We searched 11 crystals of three elements for an elastic constant C12 of 133.73 GPa within 6.00 GPa, calculating one candidate at a time with PET-OMAD-S in UPET. Earlier calculations give the volume per atom of each candidate:

```
candidate              volume per atom (Å³)
W2Si3C5 (I-4m2)                       11.32
Al3SbAs2 (P3m1)                       24.87
MgAgAs (half-Heusler)                 19.85
Li2CdPt (F-43m)                       15.58
LiIn2Ir (Heusler)                     16.74
MoSiC (I4mm)                          11.65
Al2SbP (R-3m)                         19.15
Si5Ge6Pb (P-4m2)                      22.69
TaNbW2 (F-43m)                        16.51
TiPtSi (half-Heusler)                 16.61
TaVC2 (P4/mmm)                         9.99
```

Among crystals of three elements, a larger volume per atom has mostly gone with a lower elastic constant C12 in earlier results. The choice follows this. Starting with MoSiC, the elastic constant C12 comes out as 46.69 GPa. Since the value is too low, we pick TaVC2 with its smaller volume per atom (9.99 Å³) and obtain 244.58 GPa. From a straight line through the last two points, the volume per atom should be near 10.92 Å³. We choose W2Si3C5, with 11.32 Å³, and obtain 104.53 GPa. No untried candidate has a volume per atom between 9.99 Å³ and 11.32 Å³, the range indicated by the results and the search rule. The search therefore ends after three runs without a match, with W2Si3C5 closest at 104.53 GPa.